Using PBE in VASP, we calculate the formation energy of 9 crystals of space group P-31m that contain germanium one at a time until one reaches -0.223 eV/atom, within 0.020 eV/atom. Earlier calculations give the volume per atom of each candidate, as listed in the following table.

```
candidate    volume per atom (Å³)
Mn4FeGe3                    13.56
V10Ge6B                     13.43
V8Mn2Ge6C                   13.02
Sc10FeGe6Sn                 19.71
Hf8Ti2FeGe7                 17.84
Nb8V2Ge7                    16.41
Mn4CoGe3                    13.47
Co10Ge6B                    11.65
V4Co6Ge6B                   12.79
```

Earlier results give a useful pointer here: among crystals of space group P-31m that contain germanium, those with a larger volume per atom tend, in most cases, to have a lower formation energy.

We begin with Mn4CoGe3, for which the calculation gives -0.087 eV/atom.

This is too high, so a crystal with a larger volume per atom is chosen next: Nb8V2Ge7, with a volume per atom of 16.41 Å³. It gives -0.437 eV/atom.

That falls short of the target, which points to a smaller volume per atom. The next candidate is Mn4FeGe3 (13.56 Å³), and it yields -0.095 eV/atom.

Taken together, the results so far and the rule that guided the search place the wanted crystal at a volume per atom between 13.56 Å³ and 16.41 Å³. None of the untried candidates falls in that range, so the search ends here without a match. The closest result came from Mn4FeGe3, with -0.095 eV/atom.